### Crystals of space group P4mm: selection by minimum direct gap

Among 8 crystals of space group P4mm, one is sought whose minimum direct gap equals 3.06 eV within 0.02 eV. Each candidate is calculated in turn with rSCAN in Quantum ESPRESSO 7.5. Structural relaxation was done separately, with r2SCAN, before the properties were calculated. The table lists each candidate together with its mean atomic mass, which is already known.

| candidate | mean atomic mass (u) |
|---|---|
| KNbO3 | 36 |
| LiNbO3 | 30 |
| RbNbO3 | 45 |
| CsNbO3 | 55 |
| CaTiO3 | 27 |
| NaNbO3 | 33 |
| MgTiO3 | 24 |
| Ba2HfTiO6 | 60 |

The choice is guided by earlier results for crystals of space group P4mm, in which a higher mean atomic mass was mostly accompanied by a smaller minimum direct gap.

For the first candidate, LiNbO3, the calculated minimum direct gap is 3.14 eV. The value exceeds the target. The next choice is NaNbO3, which has a higher mean atomic mass of 33 u, and the calculation gives 3.07 eV. That result is within the tolerance, so this is the crystal that was sought.